## Si3GeO8 (Immm): finding the pressure that gives a chosen minimum direct gap

At what pressure does the minimum direct gap of Si3GeO8 (Immm) reach 3.803 eV, within 0.020 eV? Calculations with PBEsol in VASP answer this question. Only the settings 0, 2, 4, 6 and 8 GPa can be computed.

A first calculation at 6 GPa gives 4.061 eV.

With the value above the target, a probe at 8 GPa follows. It returns 4.144 eV.

A straight line through the last two runs reaches the target at about −0.2 GPa. The nearest available setting is 0 GPa, and it gives 3.802 eV.

This meets the target of 3.803 eV within the tolerance. The search stops after three runs.